The task in this entry is to find the strain along [1-100] under uniaxial stress at which the density of HfSe2 (CdI2 type) comes to 7.361 g/cm³, with a tolerance of 0.010 g/cm³. I use rev-vdW-DF2 in VASP 6.6.1. Only the settings 0, +1.5, +3 and +4.5 % are open to calculation.

The first run, at 0 %, gives 7.501 g/cm³. I next try +1.5 %, because the current value is too high and stretching a crystal usually lowers its density. The run gives 7.429 g/cm³. Drawing a straight line through the two latest results, I expect the target at roughly +2.9 %. The nearest setting I can use is +3 %. It gives 7.362 g/cm³. This meets the target of 7.361 g/cm³ within the tolerance, so no further run is needed.